The question addressed here was at which strain along [001] under uniaxial stress the volume per atom of TiAl3 (I4/mmm) would equal 15.73 Å³ to within 0.01 Å³. It was answered with PET-MAD-S 1.6 calculations in UPET. The grid of settings comprised -0.8, 0, +0.8 and +1.6 % only.

The search began at +1.6 %, where the value was 15.82 Å³. The value obtained so far was too high. Since stretching a crystal usually gives it more volume, the next run used +0.8 %, which gave 15.73 Å³. The result met the target of 15.73 Å³ within the tolerance, so no further runs were made.